### Solving for strain along the line at right angles to a shortest lattice vector under uniaxial stress: the electron affinity of MoTe2 (single layer)

The task: find the strain along the line at right angles to a shortest lattice vector under uniaxial stress at which MoTe2 (single layer) has an electron affinity of 3.919 eV, to within 0.008 eV. We compute with r2SCAN in GPAW. The set of possible settings consists of -1.6, -0.8, 0, +0.8 and +1.6 % and nothing in between.

The first run, at -1.6 %, gives 3.862 eV. We start at the end of the available settings, and the value comes out too low. The remaining settings all lie on one side, so we take 0 % next and find 3.945 eV. A linear estimate puts the target at about -0.50 %. The closest available setting is -0.8 %, which yields 3.904 eV. We find no setting that satisfies the tolerance. The target 3.919 eV falls between the results of the adjacent settings -0.8 % and 0 %. The nearer one is -0.8 %, at 3.904 eV, and a straight line through both results crosses the target at about -0.51 %.

The table lists every run described above, in the order in which we make them.

```json
[
  {"strain (%)": -1.6, "electron affinity (eV)": 3.862},
  {"strain (%)": 0, "electron affinity (eV)": 3.945},
  {"strain (%)": -0.8, "electron affinity (eV)": 3.904}
]
```